Which of 8 crystals that contain carbon has a band gap of 6.2 eV, within 0.1 eV? We calculate the band gap with AM05 in Quantum ESPRESSO, one candidate at a time. For each candidate, the mean nearest-neighbour distance is already known from earlier calculations:

| candidate | structure | mean nearest-neighbour distance (Å) |
|---|---|---|
| SnC | wurtzite | 2.1765 |
| Zr2C | CdI2 type | 2.2820 |
| SiC | zinc blende | 1.8887 |
| Al2CO | R-3m | 1.9580 |
| CaC2 | I4/mmm | 1.6934 |
| Si2CO6 | C2 | 1.4864 |
| La3InC | Pm-3m | 2.8039 |
| SiC | wurtzite | 1.8854 |

To choose among the candidates, the search uses what earlier results show for crystals that contain carbon, namely that a larger mean nearest-neighbour distance mostly comes with a smaller band gap. The first candidate, Al2CO, gives 0.6 eV. This is too low, so the next candidate has a smaller mean nearest-neighbour distance: CaC2, with 1.6934 Å. It gives 1.1 eV. The value falls short, so the search moves to a smaller mean nearest-neighbour distance. Si2CO6, at 1.4864 Å, returns 6.2 eV. That matches the target of 6.2 eV, and the search stops after three runs.